The formation energy of 13 crystals that contain palladium is calculated one by one with PBE (Quantum ESPRESSO 7.5) until one reaches −0.321 eV/atom within 0.020 eV/atom.

Volume per atom for each candidate, from earlier calculations:

| candidate | structure | volume per atom (Å³) |
|---|---|---|
| Ti6PdIr | P-6m2 | 16.24 |
| In3Pd8Sb | P-6m2 | 17.28 |
| Mn6PdIr | P-6m2 | 11.80 |
| PdPtSi4 | R-3m | 15.61 |
| TiPdGe | P-62m | 15.86 |
| AuPd2Ge | Heusler | 16.23 |
| Co2Pd | CdI2 type | 12.60 |
| NiPdBi2 | P-3m1 | 21.53 |
| Co3Ni2Pd | P-3m1 | 11.78 |
| MnPd | P4/mmm | 14.80 |
| Fe2Co6Ni6PdPt | I4mm | 11.66 |
| ZnPd3 | P6_3/mmc | 15.01 |
| PdRh3 | Cu3Au type | 14.39 |

Among crystals that contain palladium, those with a larger volume per atom have mostly had a lower formation energy in earlier results, so the search uses volume per atom as a guide. Run 1, Co3Ni2Pd: formation energy 0.055 eV/atom. Too high, so the search moves to a larger volume per atom. Ti6PdIr, with 16.24 Å³, gives −0.312 eV/atom. That meets the target of −0.321 eV/atom, so this crystal is the one looked for. Stopped after two runs.